Problem: for TaW3N4 (Amm2), which biaxial strain in the (001) plane brings the mean nearest-neighbour distance to 2.2166 Å within 0.0010 Å? Each trial is a PBE calculation in VASP. The search is restricted to -1, 0, +1 and +2 %, since no other settings can be run.

At -1 %, the first run gives 2.1949 Å.

Because stretching a crystal usually moves its atoms apart, a result that is too low calls for +1 % next. It gives 2.2114 Å.

A straight line through the last two runs reaches the target at about +1.6 %. The nearest available setting is +2 %, which gives 2.2160 Å.

This matches 2.2166 Å within the tolerance, which ends the search.